Screening crystals of space group P6/mmm for a chosen maximum instantaneous d-shell moment

Among 10 crystals of space group P6/mmm, we seek one whose maximum instantaneous d-shell moment is 2.41 μB, to within 0.06 μB. Each candidate is calculated in turn with PBEsol+DMFT, using w2dynamics. The structures on which these results rest had been relaxed with r2SCAN beforehand. The calculations assume a paramagnet at 600 K. The table below lists the maximum lasting d-shell moment of the candidates, as obtained in earlier calculations.

| candidate | max. lasting moment of a d shell (μB) |
|---|---|
| Ni3Sn2Sb | 0.05 |
| InFe | 2.00 |
| Mn3CdGe2 | 2.87 |
| CrB2 | 1.07 |
| Nb4Cu3 | 0.13 |
| FeSn | 1.58 |
| MoB2 | 0.15 |
| Ti4Al3 | 0.16 |
| NbB2 | 0.07 |
| In2Ni3Sn | 0.07 |

Earlier results for crystals of space group P6/mmm show that those with a larger maximum lasting d-shell moment mostly have a larger maximum instantaneous d-shell moment as well. This guides the choice of the next candidate.

The first calculation, for CrB2, yields a maximum instantaneous d-shell moment of 2.16 μB. As the result is too low, we proceed to FeSn, whose maximum lasting d-shell moment of 1.58 μB is larger. The calculation gives 2.20 μB. The value lies below the target, which points to a crystal with a larger maximum lasting d-shell moment. For InFe, with 2.00 μB, the result is 2.43 μB. This meets the requirement, and the search is complete after three runs.